Goal: a maximum zone-centre phonon frequency without LO shift of 296 cm⁻¹, within 20 cm⁻¹, among 11 crystals that contain tungsten. Method PBEsol, program unnamed, one crystal per run.

Volume per atom for each candidate, from earlier calculations:

```
candidate,structure,volume per atom (Å³)
TiTaRuW,F-43m,15.3
WMo2,I4/mmm,15.4
HfNbW2N4,P3m1,10.4
TiCuPtW,P4mm,14.5
Ti2TaWSi4,Pmm2,14.8
WMo2C3,P-6m2,10.2
WMoO6,P4/nmm,13.9
PtWSi,Pnma,14.3
VWSi2Ge2,P4/mmm,13.7
PtWMo2,P4/mmm,15.2
TaWSi2Ge2,P4/mmm,14.6
```

Among crystals that contain tungsten, those with a larger volume per atom have mostly had a lower maximum zone-centre phonon frequency without LO shift in earlier results, so the search uses volume per atom as a guide.

Start with Ti2TaWSi4: 423 cm⁻¹.

Too high, so the search moves to a larger volume per atom. TiTaRuW, with 15.3 Å³, gives 290 cm⁻¹.

That meets the target of 296 cm⁻¹, so this crystal is the one looked for. Stopped after two runs.